The task is to determine the biaxial strain in the (111) plane at which the mean nearest-neighbour distance of Al4AsP3 (P-43m) reaches 2.387 Å, within 0.001 Å. This is addressed by calculations with GFN1-xTB in tblite. Calculations are available only at the following settings: -0.75, 0, +0.75 and +1.5 %.

An initial run is made at 0 % and gives 2.398 Å. At this stage the result is too high. It is known that stretching a crystal usually moves its atoms apart. The search therefore moves to -0.75 %, where the value is 2.387 Å. The result is close enough to the target, and the search stops after two runs.